Selecting from crystals of space group Fm-3m by Debye temperature

Target: a Debye temperature of 102.4 K, within 20.0 K. Candidates: 11 crystals of space group Fm-3m. Method: r2SCAN in VASP, one candidate per run.

The known mean atomic masses of the candidates are as follows.

<table>
<tr><th>candidate</th><th>mean atomic mass (u)</th></tr>
<tr><td>Sr6BiAsN2</td><td>83.8</td></tr>
<tr><td>Sr6BiPN2</td><td>79.4</td></tr>
<tr><td>Sr6BiSbN2</td><td>88.4</td></tr>
<tr><td>Cs2PtI6</td><td>135.8</td></tr>
<tr><td>Au7W</td><td>195.3</td></tr>
<tr><td>Fe3Ni</td><td>56.6</td></tr>
<tr><td>BaGe2PbO6</td><td>58.6</td></tr>
<tr><td>Rb2NbSbO6</td><td>48.2</td></tr>
<tr><td>Cs2ReCl6</td><td>73.9</td></tr>
<tr><td>Cs2PtH6</td><td>51.9</td></tr>
<tr><td>Sr2YFeO6</td><td>41.6</td></tr>
</table>

This trend holds for crystals of space group Fm-3m in earlier results: a higher mean atomic mass mostly means a lower Debye temperature. It guides the next choice.

We start with Cs2ReCl6. It gives 142.5 K. Since the value is too high, we try Sr6BiPN2. Its mean atomic mass of 79.4 u is higher. The result is 320.4 K. For Sr6BiPN2, the value went the wrong way. The mean atomic mass alone does not decide the result. We continue. Since the value is too high, we try Cs2PtI6. Its mean atomic mass of 135.8 u is higher. The result is 99.3 K. The tolerance is met. The search is complete after three runs.